Among 9 films that contain aluminium, one with a minimum direct gap of 1.438 eV within 0.030 eV is sought. The calculations use PBE in VASP, one candidate at a time.

From earlier calculations, mean nearest-neighbour distance is already known for each candidate:

| candidate | crystal structure | film | mean nearest-neighbour distance (Å) |
|---|---|---|---|
| Al2SbP(010) | Cm | 4.1 Å | 2.3990 |
| Al2Ga2BiSb2As(11-20) | – | 9 Å, As at the surface | 2.6081 |
| AlGa4SbAs4(100) | Imm2 | 4.1 Å | 2.4515 |
| AlGaIn2Sb4(010) | Cm | 9.1 Å | 2.7335 |
| Al4InSb5(11-20) | R3m | 8.9 Å | 2.7016 |
| AlGaO3(001) | C2/m | 16.8 Å | 1.8460 |
| Al2Ga3InN6(100) | – | 10 Å, In at the surface | 1.9145 |
| Al2GaSb2As(11-20) | P3m1 | 4.3 Å | 2.5356 |
| Al3Ga2Sb4As(11-20) | R3m | 4.3 Å | 2.5790 |

Guiding the choice is a rule from earlier results for films that contain aluminium: as mean nearest-neighbour distance rises, minimum direct gap mostly falls.

1. Starting with AlGa4SbAs4(100), the calculation gives 0.990 eV.
2. Too low. Next is AlGaO3(001), whose mean nearest-neighbour distance of 1.8460 Å is smaller, with a result of 1.619 eV.
3. Next, Al2Ga3InN6(100) is chosen, since its mean nearest-neighbour distance of 1.9145 Å lies nearest to the 2.0202 Å given by a straight line through the last two results. It gives 1.424 eV.

With this result the crystal that was looked for has been found.